This search asks which biaxial strain in the (001) plane gives Zr7HfN8 (C2/m) a volume per atom of 11.537 Å³, within 0.020 Å³. The calculations are done with PBEsol in VASP. Runs can be done at -2.25, -1.5, -0.75 and 0 %, but not at any setting in between or beyond.

A first calculation at 0 % yields 11.749 Å³. The current result is too high. Given that stretching a crystal usually gives it more volume, the setting −1.5 % is the sensible next step, and it yields 11.545 Å³. This result is close enough, so no further runs are needed.